**What share of Ga replaced by Al gives Ga5Sb2As3 (R3m) the formation energy we are after**

At what share of Ga replaced by Al does the formation energy of Ga5Sb2As3 (R3m) reach -0.33 eV/atom, to within 0.01 eV/atom? Calculations with PBE in the unnamed code answer the question. Only certain settings are open to the calculations here, namely 0, 40, 60, 80 and 100 %.

The opening run is made at 80 % and returns -0.30 eV/atom. That is too high, and a single run does not show which way to go, so a second is made at 60 %. It gives -0.29 eV/atom. The last step went the wrong way, so the next run is at 100 %, on the other side. It gives -0.33 eV/atom. That is within the tolerance, so the search stops here.

Here, for completeness, are all the calculations in the order they were done.

| share replaced (%) | formation energy (eV/atom) |
|---|---|
| 80 | -0.30 |
| 60 | -0.29 |
| 100 | -0.33 |